Calculations with PBEsol in VASP determine the biaxial strain in the (001) plane that brings the maximum zone-centre phonon frequency without LO shift of Na2Sb2TeSe3 (Pm) to 190.8 cm⁻¹ within 0.7 cm⁻¹. The available settings are limited to -3, -2, -1 and 0 %.

At 0 % the value is 187.1 cm⁻¹. Since the first run, at an extreme setting, fell short, the remaining candidates all lie on one side. -1 % gives 191.2 cm⁻¹. The search is complete after two runs, as this result lies within tolerance.